This search goes through 14 crystals that contain oxygen one at a time, calculating the minimum direct gap with r2SCAN+SOC in VASP, until one reaches 4.20 eV within 0.10 eV. All structures were relaxed with r2SCAN before these calculations. For all candidates the mean atomic mass is already available:

```
candidate                  mean atomic mass (u)
SrSnO3 (cubic perovskite)                  50.9
MgO (P4_2/mnm)                             20.2
LaLuAl2O6 (P4/mmm)                         46.4
SnO2 (fluorite)                            50.2
BaCeO3 (cubic perovskite)                  65.1
SrCaSn2O6 (P4/mmm)                         46.1
MgO (NiAs type)                            20.2
LaYAl2O6 (P4/mmm)                          37.8
TiO2 (fluorite)                            26.6
BaO (P6_3/mmc)                             76.7
AlGaO3 (R3c)                               28.9
Sr2SiO4 (I4/mmm)                           38.2
MgO (CsCl type)                            20.2
TiO2 (Pbcn)                                26.6
```

Earlier results for crystals that contain oxygen suggest that the minimum direct gap is mostly smaller where the mean atomic mass is higher, and the search uses this as a guide. The search starts with LaYAl2O6, giving 4.04 eV. Since the value falls short, we chose TiO2 (fluorite), with a lower mean atomic mass of 26.6 u, and obtained 2.24 eV. For TiO2 (fluorite) the value went the wrong way despite the rule of thumb, which shows that the mean atomic mass does not decide everything. We carried on. Since the value falls short, we chose MgO (P4_2/mnm), with a lower mean atomic mass of 20.2 u, and obtained 4.16 eV. This crystal matches the target of 4.20 eV, and the search stops.